**Screening crystals that contain aluminium by Debye temperature**

We calculate the Debye temperature of 10 crystals that contain aluminium one after another, with PET-MAD-S 1.6 in UPET, until one lands within 10.00 K of 161.69 K. Earlier calculations give the mean nearest-neighbour distance of each candidate:

\begin{tabular}{lrr}
\hline
candidate & structure & mean nearest-neighbour distance (Å) \\
\hline
ScAlGa2S6 & R3 & 2.40 \\
Al2SbP & P-4m2 & 2.48 \\
AlInAg2Te4 & I-4 & 2.70 \\
Al2GaInSb2As2 & Pmm2 & 2.55 \\
AlGa2Au3Te6 & Cm & 2.64 \\
AlGa5As3PN2 & Pm & 2.17 \\
InAlN2 & P-4m2 & 1.97 \\
AlGa2InSb4 & R3m & 2.68 \\
Li2AlInTe4 & I-4 & 2.68 \\
Al5Sb2AsN2 & C2 & 2.13 \\
\hline
\end{tabular}

Earlier results for crystals that contain aluminium show a trend: as the mean nearest-neighbour distance grows, the Debye temperature mostly falls. This trend steers the choice of the next candidate.

1. We start with Al2GaInSb2As2. Its Debye temperature comes out as 273.10 K.
2. The value is too high. Next comes AlInAg2Te4, with a larger mean nearest-neighbour distance of 2.70 Å, and it gives 166.57 K.

That is within the tolerance, so this crystal is the one sought. The search stops here.